Calculations with r2SCAN in VASP determine at which biaxial strain in the (11-20) plane the mean nearest-neighbour distance of NbTe (NiAs type) reaches 2.8119 Å within 0.0020 Å. Runs exist for -1, 0, +1 and +2 % and for no other setting.

Starting at 0 %, the result is 2.7863 Å.
As stretching a crystal usually moves its atoms apart and the result so far is too low, the search moves to +2 %, giving 2.8127 Å.
The target of 2.8119 Å is thus met within tolerance, after two runs.